Calculations with GPAW, using PBEsol, are employed to determine the strain along [001] under uniaxial stress at which the minimum direct gap of WO3 (Cmcm) equals 1.134 eV to within 0.020 eV. The calculations start from structures that had been relaxed with r2SCAN. Calculations are, however, available only at 0, +1.2, +2.4 and +3.6 %, so the answer must be drawn from these settings alone.

We begin at 0 %, which gives 1.393 eV. +1.2 % is taken next, because the first run, made at the outermost setting, returned a value that was too high and so left only one direction open. The value at +1.2 % is 1.247 eV. Taking the last two results to lie on a straight line gives an estimate of about +2.1 %, and the run is made at the nearest available setting, +2.4 %. It gives 1.121 eV. After three runs, the setting +2.4 % yields 1.121 eV, which satisfies the target of 1.134 eV.